Finding a crystal with a given band gap among crystals of two elements

The aim was to find, among 13 crystals of two elements, a crystal with a band gap of 0.871 eV within 0.200 eV. Calculations used PBE+D2 in Quantum ESPRESSO, one candidate after another. The mean atomic mass of each candidate is known and given in the table.

| candidate | structure | mean atomic mass (u) |
|---|---|---|
| AlN | zinc blende | 20.5 |
| Co2Te3 | R-3 | 100.1 |
| MoTe2 | P6_3/mmc | 117.0 |
| MoS2 | P6_3/mmc | 53.4 |
| TiO2 | Fd-3m | 26.6 |
| AlN | wurtzite | 20.5 |
| MnS | rock salt | 43.5 |
| MoSe2 | P6_3/mmc | 84.6 |
| CuI | rock salt | 95.2 |
| Li2Se | antifluorite | 31.0 |
| MgCl2 | R-3m | 31.7 |
| As2O3 | Fdd2 | 39.6 |
| CoPd | WC type | 82.7 |

We guided the choice by a trend seen in earlier results for crystals of two elements. Those with a higher mean atomic mass mostly show a smaller band gap. For MgCl2, the first candidate, the band gap is 5.586 eV. The value is too high. The next candidate, MoTe2, has a higher mean atomic mass of 117.0 u and gives 0.636 eV. The value is too low. The next candidate, Co2Te3, has a lower mean atomic mass of 100.1 u and gives 0.000 eV. Co2Te3 does not follow the rule of thumb, since its result lies further from the target. The mean atomic mass is not the only factor. To raise the result, we chose MoSe2, whose mean atomic mass is lower (84.6 u). This gives 0.844 eV. The result is within the tolerance, so the search ends with this crystal after four runs.